# A crystal with a chosen volume per atom among crystals that contain silicon

Among 13 crystals that contain silicon, one with a volume per atom of 16.16 Å³ is sought. The tolerance is 0.50 Å³. Candidates are calculated one after the other with Tersoff in LAMMPS 22 Jul 2025. The table below gives the known mean atomic mass of each candidate.

| candidate | structure | mean atomic mass (u) |
|---|---|---|
| SiGe3 | P-6m2 | 61.5 |
| Si5C | P2/m | 25.4 |
| Si3Ge5 | P-43m | 55.9 |
| Si2Ge | Imma | 42.9 |
| Si3Ge | Fmm2 | 39.2 |
| SiC | R-3m | 20.0 |
| SiGe7 | P-4m2 | 67.1 |
| SiC7 | P-43m | 14.0 |
| SiGe2 | C2/m | 57.8 |
| SiO2 | C222_1 | 20.0 |
| Si3Ge | Cmcm | 39.2 |
| SiGe4 | Imma | 63.7 |
| Si3Ge | R3m | 39.2 |

Earlier results for crystals that contain silicon show a trend. Those with a higher mean atomic mass mostly have a larger volume per atom. This guides the choice. The rule applies only to crystals that contain silicon. First candidate: SiGe4. The calculation gives 22.07 Å³. The result is too high. Next comes Si2Ge, with a lower mean atomic mass of 42.9 u. Its value is 20.85 Å³. This lies above the target. The search moves to a lower mean atomic mass. The candidate is SiC (20.0 u), and it gives 10.66 Å³. The result is too low. Next comes Si3Ge (Fmm2), with a higher mean atomic mass of 39.2 u. Its value is 21.93 Å³. A straight line through the last two results puts the target at a mean atomic mass of about 29.4 u. Of the remaining candidates, Si5C comes nearest, at 25.4 u. It gives 16.14 Å³. This is the crystal sought. The search is complete.